### A search of crystals of two elements for a given electronic permittivity

Out of 9 crystals of two elements, I looked for one with an electronic permittivity of 6.366, within 0.100. Each candidate was calculated in turn using r2SCAN in the unnamed plane-wave code. The following table shows the minimum direct gap of each candidate, which was obtained in earlier calculations.

\begin{tabular}{lr}
\hline
candidate & minimum direct gap (eV) \\
\hline
Ge3N4 (P31c) & 2.8 \\
SnO2 (P6\_222) & 2.7 \\
ZrO2 (P4\_2/mnm) & 4.1 \\
SnSe2 (C222\_1) & 1.3 \\
TiO2 (P4\_2/nmc) & 3.0 \\
Cs2O (R-3m) & 1.9 \\
Lu2O3 (R-3c) & 4.6 \\
Si3N4 (P6\_3/m) & 5.2 \\
CsF (rock salt) & 6.2 \\
\hline
\end{tabular}

Among crystals of two elements, previous results show that the electronic permittivity is mostly lower where the minimum direct gap is larger, so the choice was guided by the minimum direct gap.

The calculation for CsF, the first candidate, gives 2.275. The value is below the target, so the next candidate has a smaller minimum direct gap. This is Cs2O (1.9 eV), which gives 4.043. Since the result is too low, I moved to SnSe2, whose minimum direct gap is smaller at 1.3 eV, and this gives 6.388. This is within the tolerance, so this crystal is the one that was being looked for.